This search looks among 15 crystals of space group R3m for a density of 5.776 g/cm³ within 0.100 g/cm³. Candidates are taken one by one, and each is calculated with SevenNet-l3i5+D3(BJ) in SevenNet.

Each candidate is listed with its mean atomic mass, which is known beforehand.

| candidate | mean atomic mass (u) |
|---|---|
| BaMgTeSe | 92 |
| ZnCdTeSe | 96 |
| Ga2O3 | 37 |
| Ga2CS | 46 |
| Al2O3 | 20 |
| ScInO3 | 42 |
| Cd2AsBr | 95 |
| W4SeS7 | 87 |
| Sc2O3 | 28 |
| As2Te2Se | 97 |
| KNbO3 | 36 |
| In2SeS | 85 |
| ZnHgSe2 | 106 |
| In2O3 | 56 |
| In2CS | 68 |

The choice is guided by earlier results for crystals of space group R3m, in which a higher mean atomic mass mostly goes with a higher density. First, Al2O3 is calculated, with a result of 3.705 g/cm³. The value is too low. In2SeS, whose mean atomic mass is higher at 85 u, comes next and gives 4.992 g/cm³. The result lies below the target, so we pick ZnHgSe2, whose mean atomic mass of 106 u is higher. Its result is 6.758 g/cm³. From a straight line through the two most recent results, the target corresponds to a mean atomic mass of about 94 u. The closest remaining crystal is Cd2AsBr (95 u), with a result of 5.145 g/cm³. We next take As2Te2Se, whose mean atomic mass of 97 u is closest to the linear estimate of 99 u from the last two results. It gives 6.506 g/cm³. This is too high, so we move to a crystal with a lower mean atomic mass: ZnCdTeSe, with 96 u. It gives 5.611 g/cm³. After six runs, we stop the search without having found the crystal we were looking for. The rule we followed, together with the values obtained so far, places the wanted mean atomic mass between 96 u and 97 u. No candidate left on the list lies in that interval. The nearest value we obtained was 5.611 g/cm³, for ZnCdTeSe.